## Selection of crystals that contain lutetium by net spin moment per atom

To find which of 14 crystals that contain lutetium came to a net spin moment per atom of 0.990 μB, within 0.040 μB, candidates were calculated singly in VASP 6.6.1 with PBE. The mean nearest-neighbour distance of each candidate, known from earlier calculations, was as follows.

| candidate | mean nearest-neighbour distance (Å) |
|---|---|
| LuCrO3 (R-3c) | 2.006 |
| LuMnRh2 (Heusler) | 2.770 |
| EuLuCdHg (I-4m2) | 3.273 |
| Lu2VCrO6 (P4/mmm) | 2.043 |
| LuMnCoO4 (R3m) | 1.985 |
| LuFe2 (cubic Laves) | 2.672 |
| LuAlFeO4 (R3m) | 1.955 |
| LuFeAg2O4 (C2/m) | 2.081 |
| LaLuCrGa6 (F-43m) | 2.652 |
| LuYCo4 (F-43m) | 2.654 |
| LuFe2B2 (I4/mmm) | 2.209 |
| LaLu2FeO6 (Amm2) | 2.140 |
| LuTiB2O6 (R-3) | 1.543 |
| NaLuVO4 (I4mm) | 1.974 |

Among crystals that contain lutetium, a larger mean nearest-neighbour distance had mostly gone with a larger net spin moment per atom in earlier results. The choice was guided by this.

For the first candidate, NaLuVO4, the result was 0.116 μB. The result was too low, so a crystal with a larger mean nearest-neighbour distance was taken next: LuMnRh2, whose mean nearest-neighbour distance is 2.770 Å. It gave 1.099 μB. The straight line through the last two points reached the target at a mean nearest-neighbour distance near 2.682 Å. The next candidate was therefore LuFe2, whose mean nearest-neighbour distance is 2.672 Å. It gave 1.027 μB. With this result the crystal sought was found, and no further candidates were calculated.